At which share of F replaced by H does the refractive index at 589 nm of CaF2 (fluorite) come to 2.13, within 0.03? We determine this with TM in VASP 6.6.1. Only the settings 0, 37.5, 50, 87.5 and 100 % are open to calculation.

We start at 50 % and obtain 1.74. To find the direction from a value that is too low, we add a run at 87.5 %, which yields 2.01. Continuing in the same direction, we calculate at 100 % and get 2.12. This is close enough to the target of 2.13, which ends the search after three runs.